Which of 8 films that contain cadmium has an ionisation energy of 4.8 eV, within 0.1 eV? The ionisation energy is calculated for one candidate at a time, with optB86b-vdW in VASP. Relaxation of the structures was done earlier, with PBEsol.

The table below shows the band gap for each candidate. The values come from earlier calculations.

| candidate | crystal structure | film | band gap (eV) |
|---|---|---|---|
| MgCd2S3(11-20) | P3m1 | 4.1 Å | 2.46 |
| ZnCd4Se2S3(100) | Imm2 | 8.2 Å | 1.64 |
| Cd2SeS(11-20) | P3m1 | 8.4 Å | 1.70 |
| ZnCdSeS(11-20) | R3m | 12.0 Å | 1.43 |
| HgCdTe2(11-20) | P3m1 | 9.2 Å | 1.13 |
| CaCd2Sb2(10-11) | P-3m1 | 14.2 Å | 0.43 |
| CdPbTe2(11-20) | R-3m | 8.8 Å | 0.52 |
| CdPbSeS(11-20) | R3m | 8.2 Å | 1.23 |

For films that contain cadmium, earlier results link the band gap and the ionisation energy. A larger band gap mostly means a higher ionisation energy. The choice of candidates follows this rule.

For MgCd2S3(11-20), the first candidate, the calculated ionisation energy is 6.3 eV. This is too high, so the next candidate has a smaller band gap: CdPbSeS(11-20), with 1.23 eV. It gives 5.0 eV. A straight line through the last two points suggests a band gap of about 1.04 eV. The candidate left that comes nearest is HgCdTe2(11-20), with 1.13 eV. It gives 5.3 eV. This goes against the rule of thumb. HgCdTe2(11-20) moved the result away from the target, so other factors besides the band gap matter. The search continues. Since the value is too high, we move to a smaller band gap. The candidate is CdPbTe2(11-20) (0.52 eV), which gives 4.9 eV. This is the crystal we were looking for. No more candidates are needed.